Goal: find the pressure at which the lattice parameter a of Al6Sb2P3N (P3m1) reaches 3.8314 Å, within 0.0050 Å. Calculations with r2SCAN in VASP are used to answer this. We can run at 0, 1.5, 3, 4.5 and 6 GPa, with nothing in between.

At 0 GPa, the first calculation returns 3.9124 Å. Current result is too high, and pressure usually shortens the lattice parameters. That points to 3 GPa, which comes out at 3.8587 Å. Drawing a straight line through the two latest results puts the target at about 4.5 GPa, so 4.5 GPa is used as the nearest available setting. Result: 3.8329 Å. That is within tolerance, so the search stops here.

Below is the full list of runs, kept in the order in which they were done.

| pressure (GPa) | a (Å) |
|---|---|
| 0 | 3.9124 |
| 3 | 3.8587 |
| 4.5 | 3.8329 |